Choosing among single layers to match a set ionisation energy

The aim is to find a crystal among 12 single layers whose ionisation energy is 5.2 eV, accurate to 0.2 eV. Candidates are run one at a time with r2SCAN in VASP 6.6.1.

The band gap of each candidate is already known from earlier calculations and is listed below.

```
candidate  band gap (eV)
InSiTeS2            1.82
GeSnSe4             0.51
Cs2Se               1.81
KI                  4.80
Zr3Se2S4            1.30
SnTe                1.01
NbIBrO              1.16
InCl3               4.60
CaMg2Cl6            6.22
PbSb2Te4            0.99
Ga3TeSe2            2.01
ZnPbCl6             2.12
```

Earlier results for single layers show that those with a larger band gap mostly have a higher ionisation energy, which guides the choice. The first candidate is InSiTeS2, and its ionisation energy comes out as 6.1 eV. The result is too high. Choosing a smaller band gap, we take PbSb2Te4, whose band gap is 0.99 eV, and get 5.3 eV. This is the crystal in question, found after two runs.